### A search by net spin moment per atom among crystals of space group I4mm

Search among 14 crystals of space group I4mm for a net spin moment per atom of 0.587 μB, within 0.080 μB. Each net spin moment per atom is calculated separately, with r2SCAN in VASP. The geometries come from an earlier relaxation with PBEsol. From earlier calculations, the density of states near the Fermi level is known for every candidate. It is listed below.

| candidate | DOS within 0.2 eV of the Fermi level (states/eV per atom) |
|---|---|
| Fe4Ni3 | 0.634 |
| AlCoPtRu2 | 0.994 |
| Al4CoNiPt2 | 0.348 |
| HfTiCrN3 | 0.358 |
| Co3IrRu | 1.021 |
| EuPtGe3 | 0.569 |
| CoNiPt | 0.806 |
| SmMn2AlAs | 1.411 |
| GdMn2AlAs | 0.632 |
| HfRuPb2O6 | 0.272 |
| KYIrO4 | 0.499 |
| ErMn2AlAs | 1.373 |
| CoNiCu | 0.717 |
| TaCrN2 | 0.466 |

The choice rests on earlier results for crystals of space group I4mm. In these, the density of states near the Fermi level and the net spin moment per atom mostly rise together.

The first candidate is Co3IrRu. Its net spin moment per atom comes out at 1.203 μB. Since the result is too high, the next candidate has a lower density of states near the Fermi level. This is CoNiCu, with 0.717 states/eV per atom. Its result: 0.802 μB. From the last two results, a straight line gives a density of states near the Fermi level of about 0.554 states/eV per atom. The candidate EuPtGe3, at 0.569 states/eV per atom, is nearest. It gives 1.363 μB. The result for EuPtGe3 moved away from the target. This goes against the rule of thumb. So the density of states near the Fermi level is not all that counts. The search goes on. Since the result is too high, the next candidate has a lower density of states near the Fermi level. This is HfRuPb2O6, with 0.272 states/eV per atom. Its result: 0.200 μB. Linear estimate from the last two results: a density of states near the Fermi level of about 0.371 states/eV per atom. The nearest remaining candidate is HfTiCrN3 (0.358 states/eV per atom). Result: 0.389 μB. A straight line through the last two results puts the target at a density of states near the Fermi level of about 0.448 states/eV per atom. Of the candidates left, TaCrN2 comes nearest, at 0.466 states/eV per atom. It gives 0.566 μB. This is the crystal that was sought.